Our task is to find the share of Zr replaced by Nb at which ZrC (rock salt) has a volume per atom of 12.725 Å³, within 0.090 Å³. We shall do this by running PBEsol calculations in VASP. We are limited to a fixed set of settings here, namely 0, 25, 50, 75 and 100 %, so no other values can be chosen.

Starting at 50 %, we obtain 11.801 Å³. We are below the target, and we cannot tell from one result which way to go. A run at 0 % gives 12.743 Å³. The result is close enough to the target value of 12.725 Å³, so no further runs are needed.